The question in this part is which of 8 crystals that contain indium has a formation energy of -0.340 eV/atom, within 0.010 eV/atom, where the formation energy is calculated for one candidate at a time with revPBE+D3(BJ) in Quantum ESPRESSO.

The mean nearest-neighbour distance of each candidate is already known from earlier calculations and is listed in the table below.

| candidate | mean nearest-neighbour distance (Å) |
|---|---|
| InBPN (P3m1) | 1.81 |
| AlIn2SbP2 (P3m1) | 2.49 |
| InSb (rock salt) | 3.02 |
| InAs (rock salt) | 2.83 |
| AlIn2SbN2 (P3m1) | 2.14 |
| InN (rock salt) | 2.33 |
| AlIn2SbAs2 (P3m1) | 2.57 |
| Ga3InN4 (P3m1) | 1.97 |

Among crystals that contain indium, previous results suggest that when the mean nearest-neighbour distance is larger, the formation energy is mostly higher too, so this relation was used to select candidates.

The search begins with InAs, for which the calculation gives -0.042 eV/atom.

As this is too high, a crystal with a smaller mean nearest-neighbour distance was needed, so AlIn2SbN2 (mean nearest-neighbour distance of 2.14 Å) came next and gave -0.284 eV/atom.

A linear estimate from the last two results places the target near a mean nearest-neighbour distance of 1.98 Å. Among the candidates left, Ga3InN4 is closest at 1.97 Å, and its result is -0.338 eV/atom.

This is close enough to the target of -0.340 eV/atom, so this crystal is the one that was sought, found after three runs.